## Share of Cu replaced by Au required for a target volume per atom in Zr3Cu4Pb2 (P-62m)

For Zr3Cu4Pb2 (P-62m), the share of Cu replaced by Au giving a volume per atom of 20.7 Å³, within 0.1 Å³, was sought. The runs used optB88-vdW in SIESTA. Runs were available for 0, 25, 50, 75 and 100 %, and only for these.

Starting at 100 %, the calculation returned 21.0 Å³. The value from the first run was too high. That run had used an extreme setting, so all remaining settings lay on one side of it, and 50 % came next, giving 20.0 Å³.

A linear estimate from the last two runs put the target at about 85 %. The run was made at 75 %, the closest setting available, and gave 20.6 Å³. This lay close enough to 20.7 Å³, and the search was ended after three runs.